### Picking a crystal by its maximum zone-centre phonon frequency without LO shift: a look at crystals that contain titanium

We are looking for a crystal with a maximum zone-centre phonon frequency without LO shift of 329.34 cm⁻¹, within 20.00 cm⁻¹, among 14 crystals that contain titanium. The maximum zone-centre phonon frequency without LO shift of each candidate is calculated with PET-OMat-S in UPET 0.3.1, one by one. From previous calculations, the candidates have these values of mean nearest-neighbour distance:

<table>
<tr><th>candidate</th><th>mean nearest-neighbour distance (Å)</th></tr>
<tr><td>TiMoGe (P3m1)</td><td>2.61</td></tr>
<tr><td>Hf2Ti3B2C3 (Cm)</td><td>2.21</td></tr>
<tr><td>TiRuS4 (Cmmm)</td><td>2.36</td></tr>
<tr><td>ZrTiNi2Si4 (Pm)</td><td>2.45</td></tr>
<tr><td>TiIr2WO8 (Cmm2)</td><td>1.95</td></tr>
<tr><td>TiNbCo4 (F-43m)</td><td>2.49</td></tr>
<tr><td>TiNbCu2 (Pmmm)</td><td>2.63</td></tr>
<tr><td>Ti4CoPt3Si8 (Pm)</td><td>2.43</td></tr>
<tr><td>Ti2Nb (P-3m1)</td><td>2.88</td></tr>
<tr><td>TiNbMo2 (Imm2)</td><td>2.72</td></tr>
<tr><td>Ti3Ta3Al2C4 (P-3m1)</td><td>2.27</td></tr>
<tr><td>Ti6NbCrC4 (P-6m2)</td><td>2.24</td></tr>
<tr><td>ZrTi2NbO8 (C222)</td><td>2.00</td></tr>
<tr><td>TiAl2Mo (I4/mmm)</td><td>2.75</td></tr>
</table>

For crystals that contain titanium, earlier results show that mean nearest-neighbour distance and maximum zone-centre phonon frequency without LO shift tend to move in opposite directions: a larger mean nearest-neighbour distance mostly means a lower maximum zone-centre phonon frequency without LO shift. We use this to pick the next candidate.

The first candidate is Ti3Ta3Al2C4, with a maximum zone-centre phonon frequency without LO shift of 643.63 cm⁻¹. That is too high, so the next pick has a larger mean nearest-neighbour distance: TiAl2Mo, at 2.75 Å. It gives 327.49 cm⁻¹. So this is the crystal we set out to find, and it took two runs to get there.